This search looks for the pressure that brings the lattice parameter b of SnSiO4 (C2) to 9.258 Å within 0.020 Å, using VASP with PBE. Calculations are possible at 0, 1.5, 3 and 4.5 GPa, and at no other settings.

To begin, we calculate at 0 GPa. The result is 9.429 Å.
Running 3 GPa next gives 9.223 Å. This setting was chosen because the value was too high and pressure usually shortens the lattice parameters.
The target lies between the results at 0 GPa and 3 GPa, so we try 1.5 GPa, which sits between them. It gives 9.314 Å.
Neither 1.5 GPa nor 3 GPa gives a result within the tolerance, although the target 9.258 Å lies between them and no setting sits in between. We report 3 GPa as the closest, with 9.223 Å. Drawing a straight line between the two results suggests the target would be reached near 2.4 GPa.